Calculations with PBEsol in GPAW are used to find the share of C replaced by Ge at which the longitudinal speed of sound of SiC (wurtzite) equals 12.1 km/s to within 0.3 km/s. The search is confined to 0, 33.3, 66.7, 83.3 and 100 %, since runs are possible at these settings only.

The first run, at 100 %, gives 6.3 km/s. Setting 66.7 % was chosen next. The first run, at the end of the available range, had given a value below the target, which leaves only settings on one side. The run with 66.7 % gives 7.3 km/s. Correct direction, insufficient step. Continuing to 33.3 % gives 9.0 km/s. The last step went the right way but not far enough. The next run, at 0 %, gives 12.1 km/s. This agrees with the target within tolerance, which ends the search.